The minimum direct gap of Mg2Pb (antifluorite) is to be brought to 1.47 eV, within 0.04 eV. The required pressure is found by runs with r2SCAN, done in VASP. Only the settings 0, 2, 4 and 8 GPa are available for runs.

The starting point is 0 GPa. There, 0.65 eV is found. Too low a value was returned by the first run. That run had been made at an extreme setting. For this reason the remaining candidates all lie on one side, and 4 GPa is taken next. The result is 1.11 eV.

The last two runs are joined by a straight line. It meets the target at about 7.1 GPa. At 8 GPa, the nearest setting, 1.46 eV is found. The tolerance is met, so no further runs are needed.